At what biaxial strain in the (010) plane does the mean nearest-neighbour distance of Zn3HgS4 (Pm) reach 2.380 Å within 0.001 Å? Runs with Stillinger-Weber in LAMMPS 22 Jul 2025 settle this. Calculations are available only at 0, +1, +2 and +3 %, so the answer must be chosen from these settings.

Starting at +2 % gives 2.376 Å. It is known that stretching a crystal usually moves its atoms apart. The present value is too low, so the search moves to +3 % and obtains 2.380 Å. The result is within the tolerance, which ends the search after two runs.